Calculations with LDA in Quantum ESPRESSO are used to find which of 16 crystals that contain vanadium reaches a volume per atom of 5.775 Å³, within 0.200 Å³. We go through the candidates one by one.

The mean atomic mass of every candidate is known beforehand and is shown below.

\begin{tabular}{lr}
\hline
candidate & mean atomic mass (u) \\
\hline
VB (rock salt) & 30.9 \\
Ti2VCN2 (I4/mmm) & 31.1 \\
VCd2AsO7 (C2/m) & 42.1 \\
V6PN2 (P312) & 40.5 \\
VW2N3 (P-6m2) & 76.8 \\
VH2 (fluorite) & 17.7 \\
VAlFe2 (Heusler) & 47.4 \\
V6PN2 (P-31m) & 40.5 \\
TaNbV2O8 (Pm) & 42.0 \\
LiLaVAs2 (Pmmm) & 69.3 \\
VMoN2 (P4/mmm) & 43.7 \\
V2InO4 (spinel) & 40.1 \\
VW (CsCl type) & 117.4 \\
VC (WC type) & 31.5 \\
V2Mn2O7 (C2/m) & 29.4 \\
CaVPbO4 (I4mm) & 51.7 \\
\hline
\end{tabular}

We can make use of earlier results for crystals that contain vanadium. In those, the mean atomic mass and the volume per atom mostly rise together, so a higher mean atomic mass points to a larger volume per atom.

First in line is Ti2VCN2. The calculated volume per atom is 8.941 Å³. The value is above the target. We therefore choose VH2, which has a lower mean atomic mass of 17.7 u, and obtain 5.888 Å³. That value is near enough to the target, and we stop here with this crystal.